### Choosing the biaxial strain in the (100) plane that gives NbRu2Mo (P4/mmm) a wanted maximum zone-centre phonon frequency without LO shift

We look for the biaxial strain in the (100) plane at which NbRu2Mo (P4/mmm) has a maximum zone-centre phonon frequency without LO shift of 206 cm⁻¹. A deviation of up to 1 cm⁻¹ is accepted. The calculations use PET-OMAD-S in UPET. The only settings that can be computed are -0.75, 0, +0.75 and +1.5 %.

The first setting tried is 0 %. The calculation gives 212 cm⁻¹. This value is too high. One run does not show which way to go. A second run is therefore made at +0.75 %. It gives 209 cm⁻¹.

The last two runs define a straight line. That line meets the target at about +1.50 %. The next run is at the nearest available setting, +1.5 %, and gives 206 cm⁻¹. This value is close enough to 206 cm⁻¹. The search ends after three runs.

Here is the complete list of runs described above. They appear in the order in which they were carried out.

```
strain (%),"max. phonon at Γ, no LO shift (cm⁻¹)"
0,212
0.75,209
1.5,206
```